The band gap of RbHgF3 (cubic perovskite) should come to 0.558 eV, within 0.007 eV. The question is which biaxial strain in the (001) plane achieves this. Runs with PBE in ABINIT are used to find out. Settings are fixed in advance. They are 0, +1, +2 and +3 %, and runs are possible at these only.

The opening run uses 0 %. It yields 0.618 eV.

Run one sat at the edge of the available settings. It came out too high. The remaining candidates all lie on one side. Next is +1 %. Its value is 0.578 eV.

The target is still ahead in the same direction. The next setting is +3 %. It yields 0.519 eV.

A straight line through the last two runs reaches the target at about +1.7 %. The nearest available setting is +2 %. It gives 0.545 eV.

The target, 0.558 eV, sits between two neighbouring settings. These are +1 % and +2 %. Each result is outside the tolerance. +2 % gives the nearer value, 0.545 eV. Interpolating between them gives roughly +1.6 %.